For Cr2AlC (P6_3/mmc), the biaxial strain in the (10-10) plane is varied until the mean nearest-neighbour distance reaches 2.146 Å within 0.001 Å. All runs use PET-OMat-S in UPET 0.3.1. Calculations can be performed at 0, +1, +2 and +3 % only.

The first run, at 0 %, gives 2.137 Å. The current value is too low. Since stretching a crystal usually moves its atoms apart, the next run uses +1 %, which gives 2.140 Å.

The last two runs define a straight line that meets the target at about +3.0 %. The nearest possible setting, +3 %, yields 2.146 Å. This value is close enough to the target, and the search stops here.